The biaxial strain in the (11-20) plane is sought at which the strain normal to the plane of AuSn (NiAs type) reaches −1.9 %, within 0.2 %. This is answered by calculations with PET-MAD-S 1.6 in UPET. Only the settings -1.6, -0.8, +0.8 and +1.6 % are available for runs.

First, +0.8 % is tried. It gives −0.9 %.

+1.6 % is chosen next. The reason is that the current value is too high and a crystal that is stretched in a plane usually gets thinner across it. The run at +1.6 % gives −2.0 %.

The target of −1.9 % is therefore reached within the tolerance. The search stops here.

Interpolated between runs, the exact value −1.9 % would lie at about +1.527 %.